Picking one of the crystals that contain silicon by its density

Out of 13 crystals that contain silicon, we wanted the one whose density is 4.042 g/cm³, give or take 0.200 g/cm³. Each candidate was calculated in turn with PBEsol, using the unnamed plane-wave code.

For each candidate, the mean atomic mass is already known, as listed below.

```
candidate,structure,mean atomic mass (u)
Si4GeSn2C,Pm,54.3
NiPdSiGe,Pmc2_1,66.5
Si7Ge4C,Cm,41.6
Pd3PtSi4,Amm2,78.3
LaZn3Si2,P6/mmm,65.2
Si5GeSb8,Pm,84.8
SiGe,Cm,50.4
Si4PbC5,I-4m2,38.0
SiGeN2O,Cc,28.9
Ta2NbSiC4,P3m1,66.4
W3Si,P4_2/nbc,144.9
SnSiO4,Pc,35.1
HfSi4C5,R3m,35.1
```

The choice is guided by earlier results for crystals that contain silicon: in those, a higher mean atomic mass mostly came with a higher density. For the first run I took Ta2NbSiC4, and the result is 8.505 g/cm³. The result is above the target. I therefore moved to a crystal with a lower mean atomic mass, namely SiGeN2O (28.9 u), which gives 3.732 g/cm³. This is less than the target, which points toward a higher mean atomic mass. SnSiO4, with 35.1 u, gives 3.492 g/cm³. The rule of thumb did not hold for SnSiO4, whose value moved away from the target. The mean atomic mass is only part of the picture, and the search goes on. Since the value falls short, the next candidate is Si7Ge4C, whose mean atomic mass of 41.6 u is higher. The result is 3.653 g/cm³. That is too low, so the next candidate should have a higher mean atomic mass: SiGe, with a mean atomic mass of 50.4 u. It gives 3.932 g/cm³. This crystal is the answer, since its result is within the tolerance of the target.